**Crystal selection by formation energy among crystals of four elements**

Target: formation energy of -2.277 eV/atom, tolerance 0.100 eV/atom. Candidates: 13 crystals of four elements. Method: rMS-RPBEl. Program: VASP 6.6.1. Calculations are made one candidate at a time. Each candidate is listed with its mean atomic mass, which does not need to be calculated.

| candidate | mean atomic mass (u) |
|---|---|
| Mg2SiGeSe6 (R3) | 62 |
| Ga3InBBi5 (R3m) | 138 |
| Ba2BiPO6 (Fm-3m) | 61 |
| Ba2BiAsO6 (Fm-3m) | 65 |
| TaAlPb2O6 (P4/mmm) | 72 |
| Ba2ZrTaO6 (Fm-3m) | 64 |
| Ba2TiTaO6 (Fm-3m) | 60 |
| ZrTiIrMo (F-43m) | 107 |
| TiTaIrMo (F-43m) | 129 |
| Ca2ScRuO6 (Fm-3m) | 32 |
| LiCoIrSi (F-43m) | 72 |
| Ga3InBSb5 (R3m) | 94 |
| In3AgAs2Se2 (P-4m2) | 95 |

For crystals of four elements, earlier results indicate that mean atomic mass and formation energy mostly rise together: a higher mean atomic mass goes with a higher formation energy. This relation is used to select candidates.

Candidate 1: LiCoIrSi. Calculated formation energy: -0.532 eV/atom. To lower the result, Ca2ScRuO6 is chosen, whose mean atomic mass is lower (32 u). Its value is -2.251 eV/atom. This crystal is the one sought, and the search ends.